Tuning GaRu2P (P2_1) to a target mean nearest-neighbour distance by way of the strain along [001] under uniaxial stress

Goal: find the strain along [001] under uniaxial stress at which the mean nearest-neighbour distance of GaRu2P (P2_1) reaches 2.3377 Å, within 0.0004 Å. Calculations with MACE-MPA-0 in MACE answer this. Possible settings: -3, -2, -1 and 0 % only.

Starting at 0 %: 2.3460 Å. Stretching a crystal usually moves its atoms apart. With the current value too high, that points to −1 %, which gives 2.3427 Å. Moving further in the same direction, to −2 %, gives 2.3402 Å. The last two runs give a linear estimate of about −3.0 %. Nearest available: −3 %, with 2.3379 Å. That meets the target of 2.3377 Å: −3 % gives 2.3379 Å.